**A search among crystals of space group Cm for a specified band gap**

Among 15 crystals of space group Cm, a crystal with a band gap of 0.9 eV, within 0.1 eV, is sought. The candidates are calculated individually with PW91 in SIESTA.

Previous calculations give the following mean nearest-neighbour distances for the candidates.

\begin{tabular}{lr}
\hline
candidate & mean nearest-neighbour distance (Å) \\
\hline
ZrTi3O8 & 1.9353 \\
MgZn3Cd2O6 & 2.0286 \\
Cs2Rb2Se3S3 & 2.7675 \\
AlGaB2N4 & 1.6810 \\
Al4As3P & 2.4435 \\
Al3GaO6 & 1.8201 \\
In4As3P & 2.6399 \\
Si5Ge5Sn2 & 2.4859 \\
TiCrCN & 2.0878 \\
Ti3VC2N2 & 2.1019 \\
Rb2K2Se3S3 & 2.7156 \\
ScGa3O6 & 1.9071 \\
Al2GaInAsP3 & 2.4383 \\
Ga4As3P & 2.4502 \\
MgZn2CdO4 & 2.0194 \\
\hline
\end{tabular}

Among crystals of space group Cm, a larger mean nearest-neighbour distance has in earlier results mostly gone together with a smaller band gap. The search makes use of this tendency.

1. For the first candidate, Si5Ge5Sn2, the band gap comes out as 0.0 eV.
2. The result is too low, so a crystal with a smaller mean nearest-neighbour distance is taken next: Ti3VC2N2, with a mean nearest-neighbour distance of 2.1019 Å. It gives 0.0 eV.
3. Since the value falls short of the target, the next candidate has a smaller mean nearest-neighbour distance. This is ScGa3O6 (1.9071 Å), which yields 2.4 eV.
4. The straight line through the two most recent results reaches the target near a mean nearest-neighbour distance of 2.0289 Å. MgZn3Cd2O6, with 2.0286 Å, is the closest candidate left. Its result is 0.7 eV.
5. A linear estimate places the target at a mean nearest-neighbour distance of about 2.0143 Å. The closest remaining choice, MgZn2CdO4 with 2.0194 Å, returns 0.9 eV.

With this result inside the tolerance, the crystal is identified and the search stops.